The aim is to determine the strain along [1-100] under uniaxial stress for which HfTa2MoC4 (R3m) attains a transverse strain of -0.7 %, within a tolerance of 0.1 %. The calculations are carried out in VASP 6.6.1 with PBEsol. Calculations are available only at the following settings: -3, -1.5, +1.5 and +3 %.

The initial setting is +1.5 %, and the corresponding result is -0.4 %. So far the result is too high. It is known that a crystal that is stretched in one direction usually shrinks across it. The search therefore moves to +3 %, which yields -0.7 %. This is close enough to the target of -0.7 % to satisfy the tolerance. The search therefore ends, having required two runs.